This section searches 12 crystals that contain gallium for a band gap of 0.670 eV within 0.040 eV, calculating one candidate at a time with vdW-DF in SIESTA. Structural relaxation preceded the calculations and was carried out with PBE+D3(BJ). The mean atomic mass of each candidate is already known and is listed in the following table.

```
candidate    structure  mean atomic mass (u)
Ga4PN3           P-6m2                  44.0
Ga8Se7S             Cm                  71.4
GaTlTe2          P-6m2                 132.3
Ga2SeS           P-3m1                  62.6
Ga3InTe2Se2       P3m1                  92.1
GaHgTe2          P-6m2                 131.4
Ga4Se3S           P3m1                  68.5
GaSe               R3m                  74.3
GaInS2             R3m                  62.2
Ga2In2Se3S        P3m1                  79.8
GaInTe2          P-6m2                 109.9
Ga3InSe3S         P3m1                  74.1
```

Among crystals that contain gallium, a higher mean atomic mass has mostly gone with a smaller band gap in earlier results, and the choice is made accordingly.

For Ga3InSe3S, the first candidate, the calculation gives 0.823 eV.

The result exceeds the target. The next candidate is therefore Ga2In2Se3S, whose mean atomic mass is higher at 79.8 u. Its result is 0.662 eV.

This crystal is therefore the one sought, and the search ends.